Which of 11 crystals that contain lead has an effective electron mass of 0.954 mₑ, within 0.030 mₑ? To answer this, candidates are calculated one after another using PBE in CP2K. The geometries used here are not relaxed with the same method as the properties. They come from an earlier relaxation with PBEsol.

Earlier calculations give the following values of band gap for the candidates.

| candidate | structure | band gap (eV) |
|---|---|---|
| CaSn2PbO6 | P4mm | 1.2 |
| CaHf2PbO6 | Amm2 | 3.2 |
| SiGeSnPbO8 | Imm2 | 0.4 |
| ZrSnPb2O6 | Fm-3m | 2.5 |
| Pb3TeSeS | P3m1 | 0.4 |
| Cs2Sn2Pb2O7 | P-3 | 3.0 |
| ZrPbBi2O6 | Pmm2 | 0.9 |
| Ti2SnPb3O9 | Cm | 2.1 |
| ZrSnPb2O6 | Amm2 | 2.3 |
| HfSnPb3O7 | I4mm | 2.0 |
| SiPb6O8 | P6_3mc | 2.2 |

The choice is guided by earlier results for crystals that contain lead, in which a larger band gap usually accompanies a larger effective electron mass.

ZrPbBi2O6 is taken first, and its effective electron mass is 0.663 mₑ. The result lies below the target. The next choice, HfSnPb3O7, has a larger band gap of 2.0 eV and gives 0.466 mₑ. Contrary to expectation, HfSnPb3O7 takes the value further from the target, which shows that the band gap does not determine everything. The search goes on. With the value below the target, a candidate with a larger band gap is needed, and Cs2Sn2Pb2O7 (3.0 eV) gives 0.972 mₑ. The result is within tolerance of the target, which identifies this as the crystal sought.